### A crystal with a target formation energy among crystals of space group R-3m

The aim is to find which of 14 crystals of space group R-3m has a formation energy of −0.877 eV/atom, within 0.100 eV/atom. The formation energy is calculated for one candidate at a time, with PBEsol in Quantum ESPRESSO 7.5. Earlier calculations give the mean nearest-neighbour distance of every candidate. These values are collected in the table below.

| candidate | mean nearest-neighbour distance (Å) |
|---|---|
| Ti3WC4 | 2.1472 |
| Co3Ge2Se2 | 2.3432 |
| Co3Ru | 2.4626 |
| Fe3Ni4Pt | 2.5221 |
| Li4NF | 1.9912 |
| LaCo2Si | 2.4493 |
| Ca3P2O8 | 1.7171 |
| Sr2InTlCd4 | 3.1919 |
| HfTiO4 | 2.0885 |
| TiTaC2 | 2.1792 |
| Cd2SeO | 2.5218 |
| Ta7Cu6 | 2.5629 |
| SrPbTe2 | 3.2575 |
| Li4NCl | 2.0668 |

For crystals of space group R-3m, earlier results link mean nearest-neighbour distance and formation energy. Those with a larger mean nearest-neighbour distance mostly have a higher formation energy. This relation guides the choice.

The search starts with LaCo2Si, which gives −0.476 eV/atom. Since the result is too high, TiTaC2 is chosen next for its smaller mean nearest-neighbour distance of 2.1792 Å. It yields −0.860 eV/atom. The result meets the target of −0.877 eV/atom within the tolerance. This crystal is the one sought, and the search ends after two runs.